A density of 12.7 g/cm³, with a tolerance of 0.3 g/cm³, is to be found among 10 crystals that contain silicon. Each candidate is calculated separately with SCAN in VASP.

The following table lists the mean atomic mass of the candidates, which is known beforehand.

```
candidate     structure  mean atomic mass (u)
SnSiO4               Cc                    35
SiGe4C3           P-43m                    44
TiSiO4           Pmn2_1                    23
SiGeO4          P-42_1m                    27
SiS2             P3_221                    31
HfTiSiC          Pmn2_1                    67
Si3Ge2C3           Fmm2                    33
SiGeSn2Se4S4         C2                    65
PtSi              P2_13                   112
IrRuSi2          P4/mmm                    87
```

Earlier results for crystals that contain silicon indicate that those with a higher mean atomic mass mostly have a higher density, and the choice was guided by this.

1. The first candidate is TiSiO4, for which a density of 4.3 g/cm³ is obtained.
2. As the result is below the target, IrRuSi2 was chosen next for its higher mean atomic mass (87 u). This gives 11.6 g/cm³.
3. Too low a value is obtained, so the search moves to a higher mean atomic mass. PtSi, at 112 u, gives 12.7 g/cm³.

With the target of 12.7 g/cm³ matched within tolerance, the search ends at this crystal after three runs.